Finding a crystal with a set mean nearest-neighbour distance among crystals of four elements

To find a mean nearest-neighbour distance of 2.5193 Å, within 0.0500 Å, among 14 crystals of four elements, we calculate the mean nearest-neighbour distance of single candidates in turn, with r2SCAN+D3(BJ) in the unnamed plane-wave code.

Each candidate's mean atomic mass is already available. The table below collects these values.

| candidate | structure | mean atomic mass (u) |
|---|---|---|
| NbWSeS3 | Cm | 75 |
| Ga3In3TeSe5 | Cm | 90 |
| InBPN | P-6m2 | 43 |
| Zn5CdTe5S | P3m1 | 92 |
| AlGaAg2O4 | R-3m | 47 |
| Al3GaIn4O12 | R3 | 40 |
| H4C9N2O | C2/m | 10 |
| Nb2W2MoS10 | Cm | 65 |
| Zn2GeSnN4 | Pc | 47 |
| AlGa2In3P6 | P31m | 58 |
| Y2ScAlO6 | P-6m2 | 35 |
| H4SeCN2 | P2_1/c | 15 |
| Ga2In2AsN3 | P3m1 | 61 |
| Zn2SiGeP4 | I-4 | 44 |

To choose the next candidate, we use a trend seen in earlier results for crystals of four elements: where the mean atomic mass is higher, the mean nearest-neighbour distance is mostly larger as well. The first candidate is NbWSeS3, and its mean nearest-neighbour distance comes out as 2.4365 Å. The result is below the target. We therefore try Ga3In3TeSe5, with a higher mean atomic mass of 90 u, and obtain 2.5222 Å. The search is finished, since this crystal comes close enough to 2.5193 Å. It took two runs.